The task is to find, among 11 crystals that contain hafnium, a crystal whose Debye temperature is 376 K, to within 9 K. Each candidate is calculated in turn with MACE-MPA-0 in MACE.

We begin with what is already known. Earlier calculations provide the volume per atom for every candidate, and these values are collected here.

```
candidate              volume per atom (Å³)
Sr2ZrHfO6 (Pmm2)                       14.6
HfNbO4 (R-3m)                          10.8
Hf2TiCN2 (I4mm)                        11.3
HfSi3Ge2N8 (Pm)                        12.2
HfCoSi (half-Heusler)                  15.9
Hf2TiC2N (P-3m1)                       11.5
Zr2HfTiNbN5 (Imm2)                     11.4
ZrHfInTlO6 (Cm)                        20.8
ZrHfSiSnO8 (I-4m2)                     12.5
ZrHfSiN4 (I2_12_12_1)                  12.6
Hf2Ti2NbN5 (Imm2)                      10.8
```

The choice is guided by earlier results for crystals that contain hafnium. In these, a larger volume per atom mostly comes with a lower Debye temperature.

1. Our first choice is Hf2TiCN2, and its Debye temperature turns out to be 591 K.
2. This is too high, so a crystal with a larger volume per atom comes next: HfCoSi, with 15.9 Å³. It gives 371 K.

This matches the target within the tolerance, so this crystal is the one we were looking for.